Adjusting the thickness of a film with (100) faces until WO2 (rutile) has the required surface energy

Goal: find the thickness of a film with (100) faces at which WO2 (rutile) has a surface energy of 2.17 J/m² (±0.01 J/m²). All runs used LDA in GPAW 26.7.0. Runs are only available at 4.9, 7.4, 9.9 and 12.3 Å.

First run at 9.9 Å, result 2.13 J/m². That is too low, and one run doesn't tell which way to go, so I tried 12.3 Å: 2.12 J/m². That made it worse, so the next run is at 7.4 Å on the other side, giving 2.17 J/m². That is close enough, so the search stops after three runs.